**Search of crystals of space group P-3m1 for a target maximum zone-centre phonon frequency without LO shift**

This memo records a search among 10 crystals of space group P-3m1 for a maximum zone-centre phonon frequency without LO shift of 201 cm⁻¹ within 20 cm⁻¹, calculating one candidate at a time with SevenNet-0 in SevenNet 0.13.0. Known volumes per atom of the candidates, from earlier calculations, are as follows.

| candidate | volume per atom (Å³) |
|---|---|
| In8Cu5Au3 | 20.630 |
| Ti4Ru2CN | 12.857 |
| Ti4Cr2CN | 12.489 |
| Zr2VCN2 | 11.438 |
| Cs2LiFeF6 | 18.328 |
| Hf2VCN2 | 11.113 |
| Sr3Hf2TaO9 | 13.960 |
| Ti2VCN2 | 9.633 |
| LaCe2O3 | 16.090 |
| CoAu5Sn6 | 22.557 |

Within crystals of space group P-3m1, earlier results link a larger volume per atom to a lower maximum zone-centre phonon frequency without LO shift in most cases. The selection relies on this. The search starts with Zr2VCN2, which gives 517 cm⁻¹. The last value is too high. Moving to a larger volume per atom, the next candidate is Cs2LiFeF6, with 18.328 Å³. It gives 513 cm⁻¹. The result is above the target, so the next candidate has a larger volume per atom: CoAu5Sn6, at 22.557 Å³. It gives 195 cm⁻¹. This crystal meets the target of 201 cm⁻¹ within tolerance. The search ends after three runs.